For Li (bcc), we look for the share of Li replaced by Na that brings the Poisson's ratio to 0.3548, within 0.0008. Each setting is calculated with PBE, using VASP 6.6.1. Possible runs are restricted to the settings 0, 25, 75 and 100 %.

A first calculation at 0 % gives 0.3593. Next run: 25 %, which gives 0.3543. It was chosen because the first run used a setting at one end of the range and gave too high a value, so all remaining candidates lie on one side. The result falls within the tolerance. No further runs are needed. Between the runs, an interpolation puts the exact value of 0.3548 at about 22.5 %.